In this example we ask which of 12 crystals of space group I-4 has a volume per atom of 23.0 Å³, within 0.6 Å³. The volume per atom is calculated for one candidate at a time, using PET-OMat-S+D3(BJ) in UPET 0.3.1.

We already know the mean atomic mass of all candidates. It is listed below.

```
candidate	mean atomic mass (u)
LiGeBSe4	58
Mg5Te4Se	71
TiSi5N8	21
Al2CdSe4	69
MgCdSn2P4	62
Ga4SeC2S	52
Mg2SiPbP4	51
Al4SeC2S	30
LiGeBS4	31
GeSn5C4	71
ZnAlGaSe4	68
LiGeBO4	22
```

It helps to know a trend seen in earlier results for crystals of space group I-4: a higher mean atomic mass usually comes with a larger volume per atom. We rely on this trend when picking candidates.

We begin with Mg5Te4Se. Its volume per atom comes out as 31.4 Å³.

The result lies above the target. We therefore turn to Mg2SiPbP4, which has a lower mean atomic mass of 51 u, and obtain 23.1 Å³.

This crystal therefore meets the target of 23.0 Å³, and the search is complete. It took two runs.